### Search for a target ionisation energy among films with (10-10) faces

Which of 8 films with (10-10) faces comes to an ionisation energy of 5.3 eV, within 0.1 eV, was determined through successive WC calculations in GPAW 26.7.0, one candidate per run. The crystal structures used in these calculations had previously been relaxed with PBEsol.

For each candidate, the band gap had already been calculated. These values are as follows.

\begin{tabular}{lrrr}
\hline
candidate & crystal structure & film & band gap (eV) \\
\hline
SiO2(10-10) & P3\_221 & 11.4 Å & 2.63 \\
AlAs(10-10) & wurtzite & 17.4 Å & 1.47 \\
BP(10-10) & wurtzite & 8.3 Å & 0.71 \\
ScAuO2(10-10) & P6\_3/mmc & 8.4 Å & 1.93 \\
CdTe(10-10) & wurtzite & 11.9 Å & 1.28 \\
InAs(10-10) & wurtzite & 14.9 Å & 0.39 \\
InSb(10-10) & wurtzite & 4.0 Å & 1.21 \\
ZnSe(10-10) & wurtzite & 6.9 Å & 1.89 \\
\hline
\end{tabular}

Among films with (10-10) faces, a larger band gap has in earlier results mostly gone with a higher ionisation energy, which served as a guide in choosing the next candidate.

A calculation for ZnSe(10-10), the first candidate, yields 5.7 eV. The value being too high, the search turns to CdTe(10-10), which has a smaller band gap (1.28 eV). Its calculated value is 5.3 eV. Its result meets the target of 5.3 eV within the tolerance, which identifies it as the crystal sought.